I am searching 11 crystals that contain titanium for a shear modulus of 143 GPa, within 3 GPa, calculating one candidate at a time with MACE-MPA-0 in MACE.

The volume per atom for every candidate is known from previous runs. Here they are:

| candidate | structure | volume per atom (Å³) |
|---|---|---|
| TiIn3N4 | Pm-3m | 12.4 |
| GdTiO3 | cubic perovskite | 12.0 |
| Sr2TiReO6 | Fm-3m | 12.6 |
| TiCoPt2Si4 | Pm | 14.5 |
| Ti3CoRuMo | P4mm | 14.5 |
| SrMgTi2O6 | Fm-3m | 11.8 |
| BaSrTiSnO6 | F-43m | 13.4 |
| Zr4Ti3N7 | C2/m | 11.2 |
| Ba2TiRuO6 | C2/m | 13.8 |
| TiTa2SiC2 | I4mm | 13.5 |
| TiAlN2 | P4/mmm | 9.2 |

Previous results for crystals that contain titanium link a larger volume per atom with a lower shear modulus in most cases, and I choose the next candidate with that in mind. Candidate 1 is Sr2TiReO6. Result: 76 GPa. The result is below the target, so I picked TiAlN2, with a smaller volume per atom of 9.2 Å³. Result: 143 GPa. Close enough to 143 GPa. This is the one.